Which strain along [0001] under uniaxial stress gives SrBi2O6 (P-31m) a band gap of 2.79 eV, to within 0.01 eV? This is determined by calculations with HSE06@PBE in GPAW. Geometries were taken from a prior relaxation with PBEsol. The available settings are -3, -1.5, 0, +1.5 and +3 %, and runs at any other setting are not possible.

The search begins at 0 %, which gives 2.75 eV. The value is too low, and a single point gives no direction. A second run at -3 % gives 2.63 eV.

The last two results, joined by a straight line, reach the target at about +1.0 %. At +1.5 %, the nearest available setting, the result is 2.80 eV. This matches the target within tolerance. Three runs in total.